For Li2O (antifluorite), the biaxial strain in the (001) plane that gives a density of 2.204 g/cm³, within 0.006 g/cm³, is sought with LDA calculations in GPAW. Available settings for runs: -3, -2, -1 and 0 %, and none in between.

The first run, at 0 %, gives 2.095 g/cm³. So far the result is too low, and stretching a crystal usually lowers its density. The search therefore moves to -2 %: 2.169 g/cm³. A linear estimate from the last two runs puts the target near -2.9 %. The closest setting, -3 %, yields 2.207 g/cm³. That meets the target of 2.204 g/cm³ within tolerance. The search stops here, after three runs.